The aim was a lattice parameter a of 5.41 Å for TiO2 (P6_222), within 0.02 Å, by adjusting the share of Ti replaced by Ge. All runs were MACE-MPA-0 calculations in MACE. Bear in mind that the only settings available for runs are 0, 33.3, 66.7 and 100 %.

At 66.7 %, the starting point, the result was 5.63 Å.

That is above the target. To see which way the value moves, a second run was needed, and at 100 % it gave 5.41 Å.

That falls within the tolerance, so no further runs were needed.